Among 13 crystals of space group Pm, the aim was to find one with a maximum zone-centre phonon frequency without LO shift of 337.8 cm⁻¹, within 20.0 cm⁻¹. Each candidate was calculated separately with MACE-MPA-0+D3(BJ) in MACE. The table below lists the bulk modulus of each candidate, taken from earlier calculations.

```
candidate    bulk modulus (GPa)
GaIn3Sb4                  46.68
MgZn2CdTe4                45.23
Mg3Zn4CdO8               124.40
Al2Ga6P7N                 90.21
Mg2ZnCdO4                111.94
GaIn7Te4Se4               23.69
Bi2Sb2Te5S                32.93
HfPtSe2S2                 38.79
ZrHfTi2S8                 81.05
PtSn3Se3S5                40.81
Hf2Se3S                   36.36
Ta3SbO10                 193.27
BiSbTe2Se                 34.09
```

Among crystals of space group Pm, a higher bulk modulus had mostly come with a higher maximum zone-centre phonon frequency without LO shift in earlier results, so this trend was followed when picking candidates. The first calculation was for BiSbTe2Se, and the result was 174.6 cm⁻¹. To bring the value up, a candidate with a higher bulk modulus was needed. The choice was ZrHfTi2S8, at 81.05 GPa, and its result was 344.8 cm⁻¹. This crystal was therefore the one sought, found after two runs.